**Search among crystals of space group P-43m for a target mean nearest-neighbour distance**

The question addressed was which of 12 crystals of space group P-43m would have a mean nearest-neighbour distance of 1.8800 Å with a tolerance of 0.0400 Å. Calculations with PBEsol in VASP were performed on one candidate at a time.

The table below gives the known mean atomic mass of each candidate.

| candidate | mean atomic mass (u) |
|---|---|
| Be4Se3O | 36.1 |
| HgPb3Se4 | 142.3 |
| TaAu3S4 | 112.5 |
| ZnCd3Se4 | 89.8 |
| CuAg3Br4 | 88.3 |
| Cd3Cu3P4 | 65.2 |
| FeCu3S4 | 46.8 |
| Cu4BrN | 58.0 |
| Y4Sb2Se3 | 92.9 |
| Zr3HfSe8 | 90.3 |
| Rb4ZrSe4 | 83.2 |
| TiSi3O8 | 21.7 |

Among crystals of space group P-43m, a higher mean atomic mass had been found mostly to go with a larger mean nearest-neighbour distance in earlier results. The search made use of this trend.

Zr3HfSe8 was calculated first, and its mean nearest-neighbour distance was found to be 2.6571 Å. To lower the result, a candidate with a lower mean atomic mass was selected, namely TiSi3O8 (21.7 u). It gave 1.8774 Å. The crystal was therefore the one sought, and the search concluded.